### Matching a required minimum direct gap among crystals of space group R32 that contain oxygen

One at a time, candidates from 9 crystals of space group R32 that contain oxygen are calculated with G0W0@PBEsol in VASP until one shows a minimum direct gap of 1.176 eV, within 0.200 eV. Before these calculations, the structures were relaxed with PBE.

The following table gives the known mean atomic mass of every candidate.

```
candidate,mean atomic mass (u)
GaInO3,46.51
ScAlO3,23.99
AlInO3,37.96
ScGaO3,32.54
MgSiO3,20.08
LaYAl2O6,37.78
PbTiO3,60.61
SnPbO3,74.78
SiPbO3,56.66
```

Earlier results for crystals of space group R32 that contain oxygen show that those with a higher mean atomic mass mostly have a smaller minimum direct gap. This relation guides the choice among the candidates.

1. For GaInO3, the first candidate, the calculated minimum direct gap is 2.824 eV.
2. The value exceeds the target, so the search moves to a higher mean atomic mass, taking SiPbO3 (56.66 u). Its result is 1.299 eV.

With this result the search is complete after two runs, and this crystal is the one sought.